Strain along [100] under uniaxial stress as a control on the transverse strain of Sr2CuWO6 (I4/m)

We ask at which strain along [100] under uniaxial stress the transverse strain of Sr2CuWO6 (I4/m) reaches 0.733 %, within 0.100 %, and answer with SevenNet-0 calculations in SevenNet 0.13.0. We treat the settings as a discrete list: -3, -1.5, +1.5 and +3 %. A run at any value outside this list is not possible.

We start with +1.5 % and obtain −0.530 %.

The last value is too low, and a crystal that is stretched in one direction usually shrinks across it. So we step to −1.5 %, where the calculation returns 0.537 %.

The value approaches the target but does not reach it. At −3 %, further along, we get 1.081 %.

Settings −3 % and −1.5 % are neighbours, and their results bracket 0.733 %. Neither result is close enough. We report −1.5 % as the closest, at 0.537 %, and a linear interpolation puts the target near −2.0 %.